We look for the biaxial strain in the (110) plane at which the volume per atom of Sr2TiRuO6 (P4/mmm) equals 12.04 Å³, allowing a tolerance of 0.02 Å³. The answer comes from calculations with CHGNet 0.3.0 in the chgnet package. Calculations are available only at the following settings: -3, -2, -1 and 0 %.

At −2 %, the starting point, the result is 12.18 Å³.

Because stretching a crystal usually gives it more volume, a result that is too high tells us which side to search on. The next run uses −3 % and gives 12.05 Å³.

The value is within the tolerance, which completes the search after two runs.